This search varies the biaxial strain in the (100) plane for MnFeNi2 (Imm2). The target is a mean nearest-neighbour distance of 2.487 Å, give or take 0.002 Å. The calculations use PET-OMat-S in UPET. Calculations can be done for -1, -0.5, 0, +0.5 and +1 % and for no other setting.

First run: at 0 %, the value is 2.497 Å. So far the result is too high. Since stretching a crystal usually moves its atoms apart, the next run uses -1 %. The result is 2.474 Å.

The last two runs, joined by a straight line, hit the target near -0.43 %. The closest available setting is -0.5 %, which gives 2.487 Å. The tolerance is met, so the search ends. It took three runs in total.

All runs described above are listed here in order.

| strain (%) | mean nearest-neighbour distance (Å) |
|---|---|
| 0 | 2.497 |
| -1 | 2.474 |
| -0.5 | 2.487 |